We want the strain along [1-100] under uniaxial stress at which Ga2O3 (R-3c) has a density of 6.34 g/cm³, within 0.01 g/cm³. To find it, runs are made with PBEsol in the unnamed code. The choice of settings is limited to 0, +1.5, +3 and +4.5 %, and no further values can be calculated.

The search starts at 0 %. The result there is 6.41 g/cm³.

The current value is too high. It is known that stretching a crystal usually lowers its density, so the appropriate next step is +1.5 %, for which the value is 6.38 g/cm³.

A linear estimate from the last two runs puts the target at roughly +3.5 %. We therefore run at +3 %, the closest available setting, and obtain 6.34 g/cm³.

That is close enough to the target to count, and the search ends here.